Which biaxial strain in the (001) plane gives ReMoO6 (P4/mmm) a strain normal to the plane of 0.40 %, within 0.04 %? Runs with PET-MAD-S 1.6 in UPET settle it. Runs are possible only at the following settings: -2, -1, +1 and +2 %.

The first run, at -1 %, gives 0.20 %. -2 % comes next, because a crystal that is stretched in a plane usually gets thinner across it and the value so far is too low. It gives 0.39 %. The result lies within the tolerance, so no further run is needed.